# Worked exercise: screening crystals that contain titanium for a given density of states near the Fermi level

Using PBEsol in the unnamed code, we calculated the density of states near the Fermi level of one candidate at a time, looking among 13 crystals that contain titanium for a value of 0.31 states/eV per atom within 0.02 states/eV per atom.

The table below lists the mean nearest-neighbour distance of each candidate, taken from earlier calculations.

| candidate | mean nearest-neighbour distance (Å) |
|---|---|
| TiTlCuN2 (P-4m2) | 2.1691 |
| HfTi3C4 (P4/mmm) | 2.1364 |
| TiAl5WMo (P4/mmm) | 2.7429 |
| Ti2TaSi2 (P4/mbm) | 2.4914 |
| TiTaCN (P4/mmm) | 2.1662 |
| TiTaNbC3 (Imm2) | 2.1822 |
| TiTaSi2C4 (P3m1) | 1.9373 |
| TiPdSi (P-62m) | 2.4972 |
| TiGe3 (I4/mmm) | 2.6949 |
| TiAgRuW (P4mm) | 2.6553 |
| TiPtSi2 (Pmmm) | 2.5841 |
| TiMoC2 (P-3m1) | 2.1877 |
| TiMo3 (Cmmm) | 2.6885 |

Earlier data on crystals that contain titanium showed a larger mean nearest-neighbour distance mostly paired with a higher density of states near the Fermi level. The next candidate was chosen with this in mind.

A first run was made for TiPtSi2, giving 0.54 states/eV per atom.

Since the last result was too high, a candidate with a smaller mean nearest-neighbour distance was taken. For TiTaNbC3 (2.1822 Å), 0.32 states/eV per atom was obtained.

The result was within the tolerance of the target, which identified this crystal as the one sought.